Let's find which of 13 crystals that contain niobium reaches a density of 11.773 g/cm³, within 0.300 g/cm³. The density of each candidate comes from SevenNet-0 in SevenNet, one at a time. For each candidate the mean atomic mass is already available, as listed below.

| candidate | structure | mean atomic mass (u) |
|---|---|---|
| Zr3NbN4 | Pm-3m | 52.8 |
| NbMoO5 | Amm2 | 38.4 |
| Nb3Mo2C2N3 | Amm2 | 53.7 |
| Nb2Cu3Ag | P3m1 | 80.7 |
| TiTaNbC3 | P3m1 | 59.6 |
| Li2TaNb3In2N8 | C222 | 51.0 |
| TiNb3O8 | Cmmm | 37.9 |
| Nb2Al5Cu2Rh5 | P4mm | 68.7 |
| TiTaNbN3 | Amm2 | 60.6 |
| Ta2NbN3 | P3 | 82.8 |
| TaNb5C6 | P-6 | 59.8 |
| NbMn2Al | Heusler | 57.4 |
| NbW | Cmmm | 138.4 |

For crystals that contain niobium, the mean atomic mass and the density have mostly risen together in earlier results: a higher mean atomic mass, a higher density. That tells us where to look next.

So we try NbMn2Al first, and the density is 7.053 g/cm³.

Too low. We go to a higher mean atomic mass and take Ta2NbN3, whose mean atomic mass is 82.8 u. That gives 11.850 g/cm³.

Since the result is within the tolerance of the target value, this is the crystal we wanted.